SiGeSn2 (P-4m2): volume per atom against biaxial strain in the (001) plane

At which biaxial strain in the (001) plane does the volume per atom of SiGeSn2 (P-4m2) reach 27.730 Å³, within 0.020 Å³? Calculations with GFN1-xTB in tblite answer this. The choice of setting is limited to -1, -0.5, 0, +0.5 and +1 %.

The calculation at 0 % comes first. It gives 27.932 Å³.

The result is too high. Recall that stretching a crystal usually gives it more volume. We therefore try −1 % and get 27.735 Å³. The result is close enough to 27.730 Å³. The search ends after two runs.